The question is which of 13 crystals of space group Pm-3m that contain nitrogen has a Young's modulus of 228 GPa, within 9 GPa. The Young's modulus was calculated for one candidate at a time, with PET-MAD-S 1.6 in UPET. For each candidate, the formation energy from earlier calculations is as follows.

| candidate | formation energy (eV/atom) |
|---|---|
| ScAl3N4 | −1.5230 |
| Sc3TiN4 | −2.1473 |
| Hf4CN3 | −1.7558 |
| In4CN3 | 0.4196 |
| ThY3N4 | −1.9350 |
| Sc3HfN4 | −2.2119 |
| ZrIn3N4 | −0.3722 |
| Hg3NF3 | −0.6414 |
| Th3YN4 | −1.8136 |
| Sc4CN3 | −1.7410 |
| Nb4C3N | −0.8036 |
| Sc3InN4 | −1.6354 |
| Sc3ZrN4 | −2.2012 |

Earlier results for crystals of space group Pm-3m that contain nitrogen show that those with a higher formation energy mostly have a lower Young's modulus, and this is used to guide the choice of candidates.

The calculation for Nb4C3N, the first candidate, gives 298 GPa.

That is too high, so the next candidate should have a higher formation energy: ZrIn3N4, at −0.3722 eV/atom. It gave 271 GPa.

A linear estimate from the last two points places the target near a formation energy of 0.3148 eV/atom. The closest remaining candidate is In4CN3, at 0.4196 eV/atom, which yielded 230 GPa.

The result agrees with 228 GPa, which identifies this crystal as the one sought.